## Crystals of 5 elements: selection by band gap

Among 16 crystals of 5 elements, we look for one with a band gap of 3.93 eV ± 0.20 eV. Candidates are calculated one by one with HSEsol in VASP. Relaxation of the structures was done first, with PBEsol.

For all candidates, the mean atomic mass is already available:

```
candidate       structure  mean atomic mass (u)
Al3Ga2InAs3P3          P1                  54.4
MgSc2ZnAl2O8         Imm2                  25.8
Ga2Tl2TeSe2S         Fmm2                 108.2
NaLiTaNbO6             R3                  40.0
Al5Ga2InSb2As6         Pm                  67.6
Mg2Cd2SiSnO8         Imm2                  39.2
TiSn3Te3SeS4           Cm                  82.8
RbK2Ta3B2O12         Amm2                  46.0
CsRbMnHgF6          F-43m                  58.8
ScAl4GaIn2O12          P1                  32.2
CsKInAgCl6          F-43m                  60.7
Mg2ZnHgTe2S2           Cm                  79.2
Li4Cd2GeSnS8           Pm                  43.8
ZrSiGePbO8             P2                  43.9
CsRbMnHgF6         P4/nmm                  58.8
SrTaPbBiO6           Amm2                  78.1
```

Guide: among crystals of 5 elements, earlier results link a higher mean atomic mass with a smaller band gap in most cases. The search starts with NaLiTaNbO6, which gives 4.64 eV. Since the value is too high, the next candidate has a higher mean atomic mass: RbK2Ta3B2O12, with 46.0 u. Result: 4.05 eV. That is the crystal we were looking for, found after two runs.